To identify the strain along [110] under uniaxial stress giving a density of 5.099 g/cm³ (tolerance 0.007 g/cm³) for NaGe5 (P-42_1m), we performed r2SCAN calculations in VASP at several settings. Runs are available at -2, -1, 0, +1 and +2 % and at no other settings.

We began at +1 %, which yields 5.139 g/cm³. The value obtained so far is too high. Since stretching a crystal usually lowers its density, the next run was made at +2 %, which gives 5.101 g/cm³. This lies within the tolerance, and the search ends here.